At what thickness of a film with (111) faces does the electron affinity of Mg2C (antifluorite) reach 1.866 eV, within 0.010 eV? We answer this with HSE06 calculations in the unnamed code. Pick from 9.4, 12.5, 15.7 and 18.8 Å. Those are the only settings we can run.

We start at 18.8 Å. The result is 1.752 eV.
The first run sat at one end of the settings, and the value was too low. There is nowhere to go but the other way. So the next run uses 12.5 Å, which gives 1.871 eV.
The search ends here, after two runs, since this result meets the target within the tolerance.